Target: a band gap of 2.5 eV, within 0.1 eV. Candidates: 16 sheets that contain gallium. Method: r2SCAN in the unnamed plane-wave code, one candidate per run.

From earlier calculations, the candidates have the following mean nearest-neighbour distances:

```
candidate	mean nearest-neighbour distance (Å)
Ga3In3Te3Se2S	2.59
GaS	2.33
Ga3InTe4	2.60
Ga3Te2Se	2.51
Al2GaIn3Se6	2.55
GaN	1.84
GaSe	2.45
Ga6Te2Se3S	2.45
AlGaTe2	2.58
ZnGa2S4	2.28
AlGa7Te2Se2S4	2.39
AlGaIn10Te12	2.76
GaAlN2	1.80
GaCl3	2.37
AlGaTeSe	2.52
Al7GaTe2Se2S4	2.38
```

The choice draws on earlier results for sheets that contain gallium: there, a larger mean nearest-neighbour distance usually comes with a smaller band gap.

1. For AlGaTe2, the first candidate, the band gap comes out as 2.1 eV.
2. Since the result lies below the target, GaSe comes next, with a smaller mean nearest-neighbour distance of 2.45 Å. Its value is 2.5 eV.

That matches the target of 2.5 eV, so this is the crystal sought. The search ends after two runs.